I looked for the biaxial strain in the (001) plane at which the density of AlIn3N4 (Pm) hits 6.47 g/cm³ (tolerance 0.02 g/cm³), using r2SCAN in VASP. Runs are only available at -3, -1.5, 0, +1.5 and +3 %.

The first run, at 0 %, gives 6.26 g/cm³. Since stretching a crystal usually lowers its density and the value so far is too low, −1.5 % is the next setting to try. It gives 6.37 g/cm³.

A linear estimate from the last two runs points to about −2.9 %, so I ran the nearest setting, −3 %: 6.48 g/cm³. That is close enough, so the search stops after three runs.